A mean nearest-neighbour distance of 2.602 Å, within 0.020 Å, is sought among 10 crystals that contain nickel. The mean nearest-neighbour distance of each candidate is obtained separately from a PBE calculation in Quantum ESPRESSO 7.5. Already known for all of them, the mean atomic mass is shown in the following table.

```
candidate,structure,mean atomic mass (u)
FeNi,P4/mmm,57
Ni2Pd2SiGe3,Pm,72
Ti2Ni2Si3Ge,Pm,46
VNiSi,half-Heusler,46
Mn2NiAg,P4/mmm,69
Ni4S5F3,Imm2,38
Ni2CuSn,Cmcm,75
NiPd,C2/m,83
Sc3NiBC3,Cm,30
Al8Co4Ni2PtRh,I4/mmm,54
```

Earlier results for crystals that contain nickel point to a tendency for the mean nearest-neighbour distance to be larger when the mean atomic mass is higher, and the search makes use of this. The first candidate is VNiSi, with a calculated mean nearest-neighbour distance of 2.374 Å. To bring the result up, a crystal with a higher mean atomic mass is needed, and FeNi, with a mean atomic mass of 57 u, gives 2.517 Å. A straight line through the last two results puts the target at a mean atomic mass of about 64 u. Of the candidates left, Mn2NiAg comes nearest, at 69 u, and gives 2.614 Å. The value is close enough to the target of 2.602 Å, so the search ends with this crystal.